### Finding the biaxial strain in the (001) plane that sets the minimum direct gap of Rb2S (antifluorite)

At what biaxial strain in the (001) plane does the minimum direct gap of Rb2S (antifluorite) reach 4.263 eV, to within 0.008 eV? We answer this with calculations using PBE0@PBE in GPAW. All geometries were taken from earlier relaxations with PBEsol. The settings at which a run can be made are -1.6, -0.8, 0, +0.8 and +1.6 %, and none besides.

A first calculation at 0 % yields 4.191 eV. The value is below the target. One run alone does not show the direction to move in, so we try -0.8 % next and obtain 4.227 eV.

From a linear estimate, about -1.60 % should hit the target. The closest available setting is -1.6 %, and its result is 4.263 eV. The value is now close enough to 4.263 eV, and no further runs are needed.